PBEsol calculations in the unnamed code are used to find the strain along [001] under uniaxial stress at which the volume per atom of TaCo3 (Cu3Au type) equals 11.52 Å³ to within 0.01 Å³. Runs are available at -1, 0, +1 and +2 % and at no other settings.

A first calculation at 0 % returns 11.56 Å³.

The value obtained so far is too high. Since stretching a crystal usually gives it more volume, the next run uses −1 %, which gives 11.52 Å³. This is within the tolerance, so the search is complete.